**A target density among crystals of three elements**

Calculations with r2SCAN in GPAW 26.7.0 are made, candidate by candidate, to find which of 12 crystals of three elements reaches a density of 4.30 g/cm³ within 0.20 g/cm³. The mean atomic mass is already known for each candidate and is listed below.

```
candidate	structure	mean atomic mass (u)
SnPbO3	P4mm	74.8
Al4CoNi2	R-3m	40.6
Li2LaIn	Heusler	66.9
RbMnF3	cubic perovskite	39.5
Ti3MoSi8	Amm2	38.7
ZrCuHg2	F-43m	139.0
GeSn5C4	Imm2	71.4
NaZnF3	Pnma	29.1
BaHCl	P6_3/mmc	57.9
TiNi2Sn	Heusler	71.0
HgCdTe2	P3m1	142.1
ZnPbS2	P4/mmm	84.2
```

For crystals of three elements, earlier results indicate that the density is mostly higher where the mean atomic mass is higher. Candidates are chosen accordingly.

For ZrCuHg2, the first candidate, a density of 12.29 g/cm³ is obtained.

A lower mean atomic mass is sought because the last value is too high. The candidate NaZnF3 (29.1 u) is taken and gives 4.16 g/cm³.

This crystal is therefore the one sought, and the search ends after two runs.